The mean nearest-neighbour distance of Zn3CdHgS5 (R3m) should reach 2.392 Å within 0.001 Å. The biaxial strain in the (11-20) plane is varied to find the point. Method: SevenNet-0, program: SevenNet. The choice is limited to -2.25, -1.5, -0.75 and 0 %. Runs at other settings are not possible.

Run 1, at 0 %: 2.407 Å. The value so far is too high. It is known that stretching a crystal usually moves its atoms apart. So the next setting is −1.5 %. It gives 2.392 Å. This is close enough. The search is complete after two runs.